The question here concerns AlGaInN3 (P3m1): for what pressure is its lattice parameter a equal to 3.257 Å, within 0.002 Å? I address it with PBE, as implemented in Quantum ESPRESSO. Calculations are available only at the following settings: 0, 1.5, 3 and 6 GPa.

The run at 1.5 GPa, with which I began, gives 3.286 Å.

The value so far is too high. Since pressure usually shortens the lattice parameters, I move to 3 GPa, which gives 3.276 Å.

From the last two runs, a linear estimate puts the target at roughly 5.8 GPa. At 6 GPa, the nearest available setting, the result is 3.256 Å.

This meets the target of 3.257 Å within the tolerance, which concludes the search.